The aim is to find, among 14 films with (0001) faces, one with a work function of 3.3 eV to within 0.1 eV. Candidates are calculated one after another using r2SCAN in VASP 6.6.1. The following table lists the mean nearest-neighbour distance of each candidate, known from earlier calculations.

| candidate | crystal structure | film | mean nearest-neighbour distance (Å) |
|---|---|---|---|
| Zr3C2(0001) | R-3c | 8.0 Å | 2.2566 |
| WSn2(0001) | P6_222 | 7.5 Å | 2.7916 |
| Al4CoIr2(0001) | R-3m | 6.6 Å | 2.4703 |
| Ti(0001) | hcp | 11.6 Å | 2.7764 |
| BaPb3(0001) | R-3m | 22.6 Å | 3.3742 |
| ScCd3(0001) | P6_3/mmc | 9.6 Å | 3.0225 |
| Zr(0001) | P6/mmm | 5.2 Å | 2.8950 |
| In3Ag2(0001) | P-3m1 | 11.7 Å | 2.8883 |
| NbMo3(0001) | R-3m | 3.7 Å | 2.4606 |
| Li(0001) | R-3m | 14.9 Å | 3.0310 |
| BaSr4(0001) | R-3m | 17.2 Å | 4.2554 |
| HfTi3(0001) | P6_3/mmc | 7.0 Å | 2.8401 |
| Zr3N2(0001) | R-3c | 7.8 Å | 2.1509 |
| Ir3W(0001) | P6_3/mmc | 4.4 Å | 2.5617 |

Previous results show a trend within films with (0001) faces: a larger mean nearest-neighbour distance mostly goes with a smaller work function. The search uses this to choose.

Calculation begins with BaSr4(0001), which gives 2.6 eV.

Since the result falls short of the target, the next candidate is BaPb3(0001), with a smaller mean nearest-neighbour distance of 3.3742 Å. Its result is 3.1 eV.

Joining the last two results by a straight line gives a mean nearest-neighbour distance of roughly 3.0217 Å for the target. With a mean nearest-neighbour distance of 3.0225 Å, ScCd3(0001) is the closest of those left, and its result is 4.0 eV.

Because the last result is too high, Li(0001) is chosen next for its larger mean nearest-neighbour distance, 3.0310 Å. It yields 3.3 eV.

In total four runs were needed to find the crystal that was looked for.